Searching over share of Cu replaced by Ag for a target mean nearest-neighbour distance in Cu3AsS4 (I-42m)

Here we search for one setting. What share of Cu replaced by Ag brings the mean nearest-neighbour distance of Cu3AsS4 (I-42m) to 2.2841 Å? We accept any result within 0.0040 Å. The runs use VASP 6.6.1 with PBEsol. The answer must come from the settings we can actually run. Those are 0, 33.3, 66.7, 83.3 and 100 %, and only those.

First try: 83.3 %. This gives 2.3087 Å. We are too high, and one point says nothing about the slope. Next we run at 66.7 %, and get 2.3075 Å. The last step went the right way, but not far enough. So we go further, to 33.3 %. It gives 2.2851 Å. That is within the tolerance, so the search ends.

All runs are collected in the following table. They appear in the order in which they were done.

\begin{tabular}{lr}
\hline
share replaced (\%) & mean nearest-neighbour distance (Å) \\
\hline
83.3 & 2.3087 \\
66.7 & 2.3075 \\
33.3 & 2.2851 \\
\hline
\end{tabular}